At what strain along [1-100] under uniaxial stress does the density of WMoC (P3m1) reach 13.425 g/cm³, to within 0.010 g/cm³? This question is addressed here by calculations with PBEsol in GPAW. The set of settings at which calculations were possible is limited to -4.5, -3, -1.5 and 0 %.

Calculated at 0 %, the value is 13.142 g/cm³.
Given that the present result is too low, and given that stretching a crystal usually lowers its density, the appropriate next setting is -3 %. It gives 13.337 g/cm³.
Drawing a straight line through the two most recent results suggests about -4.4 %. The run is therefore made at -4.5 %, the nearest available setting, and yields 13.428 g/cm³.
This lies within the tolerance around the target of 13.425 g/cm³, and the search ends after three runs.